Which of the crystals that contain zinc has the wanted elastic constant C13

Let us find, among 12 crystals that contain zinc, one whose elastic constant C13 is 47.94 GPa within 1.00 GPa. We calculate the candidates one by one with PET-MAD-S 1.6+D3(BJ) in UPET.

Earlier calculations give the volume per atom for each candidate, as listed here.

\begin{tabular}{lr}
\hline
candidate & volume per atom (Å³) \\
\hline
Rb2MgZnF6 (P4/mmm) & 13.42 \\
Mg2Zn3SeS4 (R3m) & 21.10 \\
MgZnPF (P-6m2) & 16.90 \\
MgZnSe2 (P3m1) & 24.11 \\
Zn2Cd3Se2S3 (R3m) & 23.87 \\
ZnHgBiI (P3m1) & 34.93 \\
ZnSnPbSe4 (I-4) & 30.65 \\
Zn3CdS4 (P3m1) & 20.62 \\
Zn2Cd3Te5 (R3m) & 31.82 \\
ZnS (R3m) & 19.30 \\
Zn2PBr (P3m1) & 23.11 \\
ZnCdAsI (P3m1) & 28.84 \\
\hline
\end{tabular}

Earlier results for crystals that contain zinc show that those with a larger volume per atom mostly have a lower elastic constant C13. We use this to guide the choice.

As a first try we take MgZnSe2. The calculated elastic constant C13 is 35.19 GPa.

This is too low, so a crystal with a smaller volume per atom is chosen next: ZnS, with a volume per atom of 19.30 Å³. It gives 47.06 GPa.

That matches the target of 47.94 GPa, so the search ends with this crystal.